The question here is at which pressure the mean nearest-neighbour distance of Si3Ge (P3m1) reaches 2.347 Å, within 0.003 Å. Calculations with PBEsol in VASP 6.6.1 are used to answer it. Within this work, runs are possible at 0, 2, 4 and 8 GPa and at no other settings.

First, 0 GPa is tried, giving 2.366 Å. It is known that pressure usually brings the atoms closer together. With the present value too high, the next run therefore uses 2 GPa, which yields 2.349 Å. The tolerance is satisfied at this point, which concludes the search.